Which of 11 crystals that contain aluminium has a minimum direct gap of 0.424 eV, within 0.100 eV? I calculated the minimum direct gap with PBE in CP2K, one candidate at a time. I had relaxed the crystal structures with PBEsol before these calculations.

For all candidates, the mean atomic mass was known beforehand. It is listed here.

| candidate | mean atomic mass (u) |
|---|---|
| ScAl2InN4 (P4/mmm) | 33.7 |
| Al2BAs3 (P3m1) | 48.3 |
| ZnAl2O4 (spinel) | 26.2 |
| AlIn3N4 (Pm) | 53.4 |
| AlInP2 (R3m) | 50.9 |
| Sc4AlInN6 (C2/m) | 33.8 |
| AlGaCu2O4 (Pnnm) | 36.0 |
| Al7GaN8 (P4/mmm) | 23.2 |
| LuZr2AlO7 (Imma) | 45.1 |
| BaHfAl2O6 (P4/mmm) | 46.6 |
| YScAl2O6 (R32) | 28.4 |

I relied on a trend seen in earlier results for crystals that contain aluminium: where the mean atomic mass is higher, the minimum direct gap mostly falls. I started with YScAl2O6, which gives 4.079 eV. That is too high, so I turned next to a crystal with a higher mean atomic mass: AlIn3N4, whose mean atomic mass is 53.4 u. It gives 0.423 eV. This crystal meets the target of 0.424 eV, and I ended the search here.